This search goes through 9 crystals of space group R3m that contain hydrogen to find one with a band gap of 0.7 eV within 0.1 eV. Candidates are calculated one by one using PBEsol in VASP. The table below lists the mean atomic mass of each candidate, which is already known.

```
candidate  mean atomic mass (u)
ScH3C3O6                  13.85
ScGe3H3O6                 27.84
LiHO                       7.98
BaAsH                     71.09
LuGe3H3O6                 37.84
YH3C3O6                   17.23
BaPH                      56.44
LaH3C3O6                  21.07
NaHO                      13.33
```

The choice is guided by what earlier results show for crystals of space group R3m that contain hydrogen: where the mean atomic mass is higher, the band gap is mostly smaller. We start with LiHO, which gives 4.7 eV. To bring the result down, we choose BaAsH, whose mean atomic mass of 71.09 u is higher. Its result is 0.5 eV. The value is below the target, so we go to a lower mean atomic mass. BaPH, with 56.44 u, gives 0.6 eV. This is the one we were looking for, found after three runs.